## Locating the share of Ge replaced by Si that yields a desired density for Ge (diamond)

Using GPAW 26.7.0 with PBE, we search for the share of Ge replaced by Si that brings the density of Ge (diamond) to 2.667 g/cm³ within 0.100 g/cm³. The accessible settings are restricted to 0, 25, 62.5, 87.5 and 100 %.

The search begins at 100 %, with a result of 2.273 g/cm³.
The opening run at the edge of the range produced a value that is too low. With one side excluded, the search continues at 87.5 %, which yields 2.675 g/cm³.
This value falls inside the tolerance, which concludes the search.
An interpolation between runs gives about 87.7 % for exactly 2.667 g/cm³.